**Tuning the mean nearest-neighbour distance of Si5Ge (P3m1) by strain along [11-20] under uniaxial stress**

The task is to determine the strain along [11-20] under uniaxial stress that brings the mean nearest-neighbour distance of Si5Ge (P3m1) to 2.3695 Å, allowing a deviation of 0.0002 Å. Each run is a PET-MAD-S 1.6 calculation in UPET 0.3.1. Consider only -2.4, -1.2, 0, +1.2 and +2.4 %, since runs at any other setting are not possible here.

At 0 %, the calculation yields 2.3683 Å. With the value too low, the next setting is chosen on the side indicated by the fact that stretching a crystal usually moves its atoms apart. This is +1.2 %, and the result is 2.3690 Å. The line through the two most recent results meets the target at roughly +2.1 %. Rounded to an available setting, this is +2.4 %, giving 2.3696 Å. This lies within the tolerance, and the search ends.